Selecting from crystals that contain zinc by density

Which of 12 crystals that contain zinc has a density of 12.199 g/cm³, within 0.200 g/cm³? The density is calculated with MACE-MPA-0 in MACE, one candidate at a time. Already known for every candidate is its mean atomic mass, given here.

\begin{tabular}{lr}
\hline
candidate & mean atomic mass (u) \\
\hline
CaZn3O4 (Cm) & 38 \\
ZnAlCo (half-Heusler) & 50 \\
Zn3Pt3Si2 (Pmmm) & 105 \\
Zn3Te2Se (P-3m1) & 88 \\
Mn6ZnHgCN (P4/mmm) & 62 \\
MgZnAsBr (R3m) & 61 \\
ZnCd3O4 (P-6m2) & 58 \\
V4ZnPbC2 (P-6m2) & 63 \\
Mn3Zn2Al (P4/mmm) & 54 \\
ZnAl2Ga2CdO8 (C2/m) & 36 \\
ZnAu2SnO4 (P-3m1) & 80 \\
ZnSnSeS (R3m) & 74 \\
\hline
\end{tabular}

Among crystals that contain zinc, earlier results show that a higher mean atomic mass mostly goes with a higher density, and the choice follows this.

The first candidate is CaZn3O4, and its density comes out as 4.546 g/cm³. Below target, so the search moves to a higher mean atomic mass: Zn3Pt3Si2 at 105 u gives 12.198 g/cm³. The search ends here, after two runs: this crystal meets the target, 12.199 g/cm³.